At what biaxial strain in the (10-10) plane does the strain normal to the plane of KSnAs (P6_3mc) reach 0.57 %, to within 0.10 %? We answer this with calculations using SCAN in VASP. The setting cannot be varied freely here, because results can be obtained at -2, -1, +1 and +2 % and at no other values.

We begin at +2 % and obtain −1.09 %. So far the value is too low. Since a crystal that is stretched in a plane usually gets thinner across it, the next setting should lie on the side that corrects this, and we therefore try +1 %, which gives −0.57 %. Drawing a straight line through the last two results, we expect the target near −1.2 %. We therefore run at −1 %, the closest setting available, and obtain 0.60 %. The result is within the tolerance of the target, so we stop here, having made three runs.